A search through crystals that contain barium for a wanted value of elastic constant C13

The task is to find, among 11 crystals that contain barium, one whose elastic constant C13 is 53.6 GPa to within 1.0 GPa. Each candidate is calculated in turn with PBEsol in VASP 6.6.1.

We start from known values. The mean nearest-neighbour distance of each candidate has been calculated before, and the table shows the results.

```
candidate,mean nearest-neighbour distance (Å)
BaPbBi2 (P4/mmm),3.558
BaSrIN (R3m),2.881
Ba2HfPbO6 (P4/mmm),2.260
BaCuSF (P4/nmm),2.490
BaCaF4 (R-3m),2.411
Ba3SeS2 (P-3m1),3.189
BaCaO2 (P-6m2),2.526
BaTiTe3 (P3m1),2.930
BaIn2P2 (P6_3/mmc),2.744
BaCd2As2 (P-3m1),2.843
BaLiBi (P-6m2),3.098
```

Earlier calculations on crystals that contain barium show that the elastic constant C13 mostly decreases as the mean nearest-neighbour distance increases. This rule, which we apply only to crystals that contain barium, guides the choice. The first candidate is BaSrIN, and its elastic constant C13 comes out as 25.1 GPa. This is too low, so we turn to a crystal with a smaller mean nearest-neighbour distance: Ba2HfPbO6, with 2.260 Å. It gives 76.3 GPa. From a straight line through the last two results we estimate a mean nearest-neighbour distance of 2.535 Å. The nearest candidate left is BaCaO2, with 2.526 Å, giving 36.0 GPa. Drawing a straight line through the last two points, we expect the target near a mean nearest-neighbour distance of 2.410 Å. The closest remaining candidate is BaCaF4, at 2.411 Å, which yields 54.2 GPa. That matches the target of 53.6 GPa, and the search is complete.